Screening crystals that contain tantalum by minimum direct gap

To identify which of 17 crystals that contain tantalum has a minimum direct gap of 4.316 eV within 0.100 eV, we calculate the candidates one at a time with revTPSS in VASP. A relaxation with PBE provides the crystal structures used here.

We list the known mean atomic mass of all candidates below.

```
candidate  structure  mean atomic mass (u)
TaAlO4         P-4m2                 45.32
YTaO4           C2/c                 55.64
Ta2O5           Pmmn                 63.13
LiTaNbHO6         R3                 37.78
Sc3TaO7       C222_1                 38.89
TaAlO4        I4_1/a                 45.32
Ta2O5           Pbam                 63.13
Ta2O5           Cmmm                 63.13
TaBiO4         P-4m2                 75.65
La2YTaO7        Cmmm                 59.97
LiTaO3          R-3c                 47.18
Ta2O5         I4/mmm                 63.13
YTaO4           C2/m                 55.64
KLiTaNbO6         R3                 41.59
Ba2TaBiO6       C2/m                 76.06
Ba2TaBiO6      Fm-3m                 76.06
TaAlSi2O8      I-4m2                 32.67
```

Earlier results for crystals that contain tantalum show that those with a higher mean atomic mass mostly have a smaller minimum direct gap, and this trend guides the choice among the candidates. A first calculation for LiTaNbHO6 gives 3.786 eV. This is too low, so we turn to a crystal with a lower mean atomic mass: TaAlSi2O8, with 32.67 u, gives 4.309 eV. This crystal therefore matches the target of 4.316 eV, and the search stops after two runs.